There are 12 crystals that contain oxygen to choose from, and the goal is a longitudinal speed of sound of 5.85 km/s within 0.20 km/s. Candidates are calculated in turn with N12 in VASP. The mean atomic mass is already known for every candidate and is listed below.

```
candidate,structure,mean atomic mass (u)
MgSiO3,R3c,20
BaGeO3,cubic perovskite,52
Rb2KTaNb2O9,P3m1,48
BaSrTi2O6,R3m,42
BaTiO3,R3m,47
BaTiO3,cubic perovskite,47
MgTiO3,R3c,24
Rb2KNb3O9,P3m1,42
BaSiO3,cubic perovskite,43
PbO,rock salt,112
Mg2ZnCdO4,R-3m,36
BaO,rock salt,77
```

In earlier results for crystals that contain oxygen, the mean atomic mass and the longitudinal speed of sound mostly move in opposite directions. A higher mean atomic mass therefore points to a lower longitudinal speed of sound, and that guides the choice.

First up is BaTiO3 (R3m). Its longitudinal speed of sound comes out at 5.38 km/s.

The last result lies below the target. Going to a lower mean atomic mass, the choice is BaSrTi2O6 with 42 u, giving 5.93 km/s.

With this result inside the tolerance, the search is complete after two runs.